The target is a minimum direct gap of 2.310 eV ± 0.008 eV for AgHgSI (Pmma). The biaxial strain in the (001) plane is varied, and each setting is evaluated with LMBJ in VASP. The crystal structures used here had previously been relaxed with r2SCAN. No settings other than 0, +0.8, +1.6 and +2.4 % are accessible in the calculations.

The search was started at 0 %, where a value of 2.200 eV was obtained. A value that was too low was obtained with the first run, which used an extreme setting. Settings on one side only are left to be tried. +0.8 % was run next and yielded 2.247 eV.

A linear estimate from the last two results places the target near +1.87 %. The closest available setting is +1.6 %, which gave 2.291 eV. This moved towards the target without reaching it. Continuing in the same direction, +2.4 % gave 2.331 eV. Neither +1.6 % nor +2.4 % gives a result within the tolerance of the target, although 2.310 eV lies between the two. No further settings are available between them. The best result is 2.291 eV, obtained with +1.6 %, and the target corresponds to about +1.98 % on a straight line between the two results.